The question addressed here is which of 13 crystals of space group Pm that contain germanium reaches a formation energy of −0.3947 eV/atom, with a tolerance of 0.0300 eV/atom. It is answered by calculating the formation energy with r2SCAN in GPAW, candidate by candidate.

Previous calculations give the following values of the mean nearest-neighbour distance for the candidates.

```
candidate     mean nearest-neighbour distance (Å)
Ir4SiGe3                                     2.45
Cs2GeSnCl6                                   2.64
Si2Ge5C5                                     1.89
TaNbW2Si6Ge2                                 2.64
NiIr3Si3Ge                                   2.40
Si5Ge6Sn                                     2.42
Si2Ge3Sn2C                                   2.23
Ge6Sn2TeSe7                                  2.66
PdPt3Si3Ge                                   2.43
Si4Ge11Sn                                    2.42
Pt4Si3Ge                                     2.43
Ge2SnN4                                      1.87
Ni2Pd2Si3Ge                                  2.36
```

The search is guided by earlier results for crystals of space group Pm that contain germanium: in these, a larger mean nearest-neighbour distance is mostly accompanied by a lower formation energy. The initial calculation, for Pt4Si3Ge, returns −0.6173 eV/atom. Too low. The search turns to Ni2Pd2Si3Ge, whose mean nearest-neighbour distance of 2.36 Å is smaller, and finds −0.3934 eV/atom. With this result inside the tolerance, the crystal sought has been found after two runs.